### Finding the biaxial strain in the (001) plane that gives Si3GeO8 (P2/m) the wanted band gap

To find at which biaxial strain in the (001) plane the band gap of Si3GeO8 (P2/m) comes to 3.11 eV, within 0.03 eV, we ran calculations with PBEsol in GPAW 26.7.0. Structural relaxation was done in advance with PBE, and these calculations start from the relaxed structures. Only the settings -1, 0, +1 and +2 % can be used for the calculations.

At 0 %, the first calculation gives 3.48 eV.
The result is too high. To see which way to move, a second run is made at −1 %, giving 3.68 eV.
A linear estimate from the last two runs puts the target at about +1.8 %. We run the nearest available setting, +2 %, and get 3.12 eV.
The run at +2 %, with 3.12 eV, meets the target of 3.11 eV. This took three runs in total.